We want to find, among 13 films that contain gallium, one with an ionisation energy of 5.132 eV (within 0.030 eV). Each candidate is calculated in turn using PBEsol in VASP 6.6.1.

Here is the mean nearest-neighbour distance for each candidate, taken from earlier calculations:

| candidate | crystal structure | film | mean nearest-neighbour distance (Å) |
|---|---|---|---|
| AlGa2AsP2(010) | Imm2 | 7.8 Å | 2.354 |
| Al2GaIn2As5(010) | Cm | 8.3 Å | 2.479 |
| Al2GaP3(010) | Imm2 | 17.4 Å | 2.351 |
| GaIn2SbAs2(11-20) | P3m1 | 4.3 Å | 2.544 |
| AlGa2Sb3(010) | Imm2 | 19.5 Å | 2.644 |
| Al4GaAs5(100) | Imm2 | 8.0 Å | 2.437 |
| Al2GaInSb2P2(010) | Cm | 8.3 Å | 2.449 |
| Ga3AsN2(100) | Imm2 | 6.9 Å | 1.984 |
| Al2GaN3(11-20) | P3m1 | 7.8 Å | 1.852 |
| Ga2AsN(100) | Pmn2_1 | 5.4 Å | 2.042 |
| Ga6As5P(010) | Cm | 17.9 Å | 2.404 |
| Al4GaSb2As3(11-20) | R3m | 8.3 Å | 2.507 |
| AlGa2In2P5(11-20) | R3m | 6.0 Å | 2.375 |

Earlier results show that, for films that contain gallium, those with a larger mean nearest-neighbour distance mostly have a lower ionisation energy. The choice of candidates follows this. First up is AlGa2Sb3(010), and its ionisation energy is 4.603 eV. Since the result is too low, I moved to a crystal with a smaller mean nearest-neighbour distance, namely Al2GaP3(010) (2.351 Å), which gives 5.535 eV. Fitting a straight line to the last two results suggests a mean nearest-neighbour distance of about 2.478 Å. Among the remaining candidates, Al2GaIn2As5(010) (2.479 Å) is nearest, and it gives 5.132 eV. This crystal matches the target within tolerance, which ends the search.